The lattice parameter c of ScHf5 (P-62m) as a function of pressure

At which pressure does the lattice parameter c of ScHf5 (P-62m) come to 5.042 Å, within 0.003 Å? We answer this with PBE calculations in CP2K. Runs are available at 0, 1, 2, 3 and 4 GPa and at no other setting.

We start at 0 GPa and obtain 5.087 Å. It is known that pressure usually shortens the lattice parameters. As the present result is too high, the search continues with 1 GPa and finds 5.069 Å.

The step helps but not enough. A run further on, at 3 GPa, returns 5.035 Å. Because 1 GPa and 3 GPa give values on either side of the target, we calculate at 2 GPa, between them. It gives 5.052 Å. Settings 2 GPa and 3 GPa are neighbours, and their results enclose the target of 5.042 Å. Neither result lies within the tolerance, so the search stops without a match. The nearest result belongs to 3 GPa (5.035 Å), and a straight line between the two reaches 5.042 Å at roughly 2.6 GPa.